Finding the shear strain between [110] and [001] that gives SrTiO3 (cubic perovskite) a chosen maximum zone-centre phonon frequency without LO shift

At which shear strain between [110] and [001] does the maximum zone-centre phonon frequency without LO shift of SrTiO3 (cubic perovskite) reach 539.8 cm⁻¹, within 0.7 cm⁻¹? Calculations with r2SCAN in the unnamed code answer this. Only the settings 0, +1.12, +2.25 and +3.38 % are available for runs.

Starting at 0 %, the calculation gives 535.3 cm⁻¹.

A result below the target from the first run, made at an extreme setting, leaves only one side of the range to explore. The search therefore moves to +2.25 %, where the value is 545.1 cm⁻¹.

The last two results, joined by a straight line, reach the target at about +1.0 %. A run at +1.12 %, the nearest setting, gives 540.2 cm⁻¹.

The result lies within the tolerance, and the search stops here.

For reference, all of these runs are collected in the following table in the order they were carried out.

\begin{tabular}{lr}
\hline
strain (\%) & max. phonon at Γ, no LO shift (cm⁻¹) \\
\hline
0 & 535.3 \\
2.25 & 545.1 \\
1.12 & 540.2 \\
\hline
\end{tabular}